## Finding a wanted band gap among crystals that contain silicon

This search asks which of 10 crystals that contain silicon has a band gap of 6.31 eV to within 0.30 eV. Candidates are calculated one by one with r2SCAN+rVV10, using the unnamed code.

Earlier calculations give the volume per atom for every candidate, as listed here.

\begin{tabular}{lr}
\hline
candidate & volume per atom (Å³) \\
\hline
SiS2 (2H-MoS2 type) & 18.2 \\
WSi2 (I4/mmm) & 13.3 \\
SiO2 (R32) & 15.8 \\
MoSi2 (I4/mmm) & 13.3 \\
CaSiH6 (R-3) & 8.4 \\
SiC (zinc blende) & 10.3 \\
SiO2 (CdI2 type) & 9.3 \\
Ta2Si (I4/mcm) & 15.9 \\
SrSiH6 (R-3m) & 9.6 \\
SiO2 (rutile) & 7.8 \\
\hline
\end{tabular}

In earlier results for crystals that contain silicon, a larger volume per atom usually came with a smaller band gap. The search makes use of this.

The search begins with CaSiH6. Its calculated band gap is 2.21 eV.

That falls short. A crystal with a smaller volume per atom is next, namely SiO2 (rutile) at 7.8 Å³, giving 6.57 eV.

SiO2 (rutile) gives 6.57 eV, which meets the target. We needed two runs.